Which of 12 films that contain silicon has an ionisation energy of 7.2 eV, within 0.1 eV? The ionisation energy is calculated with LDA in GPAW, one candidate at a time.

For each candidate, the band gap is already known from previous calculations:

| candidate | crystal structure | film | band gap (eV) |
|---|---|---|---|
| Si2Ge2SnC(11-20) | P3m1 | 3.8 Å | 0.6 |
| SnSiO4(100) | P-42_1m | 4.4 Å | 2.7 |
| Ti2Ni2SiGe(100) | Pmn2_1 | 3.6 Å | 0.1 |
| In2SiS(11-20) | R3m | 4.3 Å | 1.3 |
| Si4SO7(110) | – | 12 Å, S at the surface | 3.0 |
| Y2Ni2SiTe(11-20) | R3m | 8.6 Å | 0.2 |
| Si2GeC(100) | Pmn2_1 | 10.1 Å | 0.3 |
| ZrSiO4(110) | I4_1/amd | 9.3 Å | 4.4 |
| Sc2Si2O7(110) | C2/m | 5.0 Å | 3.7 |
| MgSiO3(001) | Pnma | 7.1 Å | 3.5 |
| Si3Ge(100) | C2/m | 6.3 Å, H-capped | 1.3 |
| Si2GeSn(100) | Pmma | 8.0 Å, H-capped | 0.4 |

Within films that contain silicon, the ionisation energy has mostly been higher where the band gap is larger, according to earlier results. This rule, limited to films that contain silicon, steers the choice of candidates.

For Ti2Ni2SiGe(100), the first candidate, the calculated ionisation energy is 4.7 eV. Since the result lies below the target, we turn to a crystal with a larger band gap. This is Si4SO7(110), at 3.0 eV, and it gives 7.2 eV. This crystal meets the target of 7.2 eV, and the search stops after two runs.